The aim here is to find the thickness of a film with (110) faces at which Sc2AlN3 (I4/mmm) has an electron affinity of 3.250 eV, give or take 0.020 eV, using calculations with LDA in CP2K 2026.2. The crystal structures had already been relaxed with PBE before these calculations were made. The calculations can only be run at a fixed set of settings, however: 4.4, 6.6, 8.8 and 11 Å.

We begin at 11 Å, which yields 3.407 eV.

The search began at an extreme setting, and the result came out too high. That leaves settings on one side only. Trying 6.6 Å next gives 3.244 eV.

That lies within the tolerance, and no further runs are needed.